## Biaxial strain in the (001) plane as a control on the density of ReMoS4 (Pm)

The aim is to find the biaxial strain in the (001) plane at which ReMoS4 (Pm) attains a density of 6.553 g/cm³, to within 0.020 g/cm³. Calculations with PBE+D3(BJ) in VASP provide the answer. Only the settings 0, +1, +2 and +3 % enter the calculations, so the answer must come from among them.

Starting at +2 %, we find 6.516 g/cm³. The search now has a value that is too low. Because stretching a crystal usually lowers its density, it turns to 0 %, and this run produces 6.672 g/cm³.

Since the runs at 0 % and +2 % bracket the target, we try +1 %, which lies between them, and obtain 6.592 g/cm³. No available setting meets the target. The target of 6.553 g/cm³ lies between the results for +1 % and +2 %, which are neighbours, and +2 % comes closest with 6.516 g/cm³. Linear interpolation between them places the target near +1.5 %.